# Choosing the biaxial strain in the (10-10) plane that gives GaInP2 (P3m1) a wanted volume per atom

This search concerns GaInP2 (P3m1) and its volume per atom. The target is 23.11 Å³, with a tolerance of 0.04 Å³. The setting to vary is the biaxial strain in the (10-10) plane, and the runs use PBE in VASP. Runs can be carried out at -2.25, -1.5, -0.75 and 0 % and at no other settings.

We begin with a run at 0 %. This gives 23.62 Å³. The current value is too high. From physics, stretching a crystal usually gives it more volume. The search therefore moves to -0.75 %. This run gives 23.38 Å³. A linear estimate from the last two runs puts the target near -1.59 %. The closest setting that can be used is -1.5 %. The run there gives 23.14 Å³. The result falls inside the tolerance. The search is complete.